Adjusting the isotropic strain to reach a required band gap of BaTe (rock salt)

For BaTe (rock salt), the isotropic strain is sought at which the band gap comes to 1.71 eV (within 0.01 eV). Calculations with PBE in the unnamed plane-wave code were used for this. Runs can only be performed at the following settings: -3, -2.5, -1.5, -1, -0.5, 0, +0.5, +1, +1.5, +2.5 and +3 %.

Starting at 0 %, the result is 1.66 eV. Because the value lies below the target and the direction is unknown after one run, a run at -3 % followed. It gives 1.46 eV. As the last step moved away from the target, a run at +1 % on the opposite side was made. It yields 1.71 eV. This falls within the tolerance, so the search is complete after three runs.